Among 10 crystals of space group P-43m, we look for one whose minimum optical phonon frequency comes to 42.2 cm⁻¹ within 3.0 cm⁻¹, calculating the minimum optical phonon frequency with PBEsol in SIESTA for one candidate after another. Earlier calculations provide the bulk modulus for every candidate, as collected below.

```
candidate	bulk modulus (GPa)
NaAg3I4	25.42
Cs4SnS4	15.46
In4Sb3P	47.45
Cu3PSe4	75.41
NbAu3Se4	35.36
Si5Ge3	81.13
Ge7C	74.96
Cu3AsSe4	74.99
Zn4TeSe3	57.15
Mg4TeSe3	43.46
```

Previous calculations on crystals of space group P-43m indicate that the minimum optical phonon frequency is mostly higher where the bulk modulus is higher. This relation, limited to crystals of space group P-43m, is used to choose the next candidate.

The search starts with NbAu3Se4, and the result is 27.2 cm⁻¹.

As the last result is too low, we move to In4Sb3P, whose bulk modulus is higher at 47.45 GPa, and obtain 40.7 cm⁻¹.

This is the crystal that was sought, and the search ends here.